The task is to find the share of Ti replaced by Hf at which Ti2SiGe (Pmmm) has a density of states near the Fermi level of 0.48 states/eV per atom, within 0.01 states/eV per atom. The calculations use PBEsol in GPAW. Runs are possible only at 0, 25, 50, 75 and 100 %.

A first calculation at 25 % yields 0.62 states/eV per atom. The value is too high. A single run gives no direction, so the next try is at 50 %. The result is 0.58 states/eV per atom. That moved toward the target but stopped short. A run further on, at 75 %, gives 0.54 states/eV per atom. The result is still short of the target, though it moved the right way. The next run, at 100 %, gives 0.48 states/eV per atom. This is within the tolerance. The search ends.